Calculations with PBE in GPAW, made for one candidate at a time, are used to identify which of 10 crystals that contain fluorine has a longitudinal speed of sound of 4.617 km/s, within 0.080 km/s.

For each candidate, the volume per atom is known from earlier calculations and is given here.

```json
[
  {"candidate": "RbF (rock salt)", "volume per atom (Å³)": 23.663},
  {"candidate": "Na4BrF3 (Pm-3m)", "volume per atom (Å³)": 17.689},
  {"candidate": "CuGePF (P4/mmm)", "volume per atom (Å³)": 15.251},
  {"candidate": "CuPbPF (P4/mmm)", "volume per atom (Å³)": 19.561},
  {"candidate": "Cs2GaTlF6 (Fm-3m)", "volume per atom (Å³)": 20.430},
  {"candidate": "RbNiF3 (cubic perovskite)", "volume per atom (Å³)": 14.037},
  {"candidate": "CoF2 (P4_2/mnm)", "volume per atom (Å³)": 12.034},
  {"candidate": "Cs2SnF6 (P-3m1)", "volume per atom (Å³)": 20.703},
  {"candidate": "CuSnPF (P4/mmm)", "volume per atom (Å³)": 17.810},
  {"candidate": "AlInF6 (R-3)", "volume per atom (Å³)": 13.188}
]
```

Earlier results for crystals that contain fluorine show that those with a larger volume per atom mostly have a lower longitudinal speed of sound, and this guides the choice.

The first candidate is RbF, with a calculated longitudinal speed of sound of 3.391 km/s.

This is too low, so a crystal with a smaller volume per atom comes next: CuPbPF, whose volume per atom is 19.561 Å³. It gives 3.650 km/s.

Because the last result is too low, CuGePF is chosen next for its smaller volume per atom, 15.251 Å³. It yields 5.202 km/s.

Joining the last two results by a straight line gives a volume per atom of roughly 16.876 Å³ for the target. With a volume per atom of 17.689 Å³, Na4BrF3 is the closest of those left, and its result is 4.576 km/s.

In total four runs were needed to find the crystal that was looked for.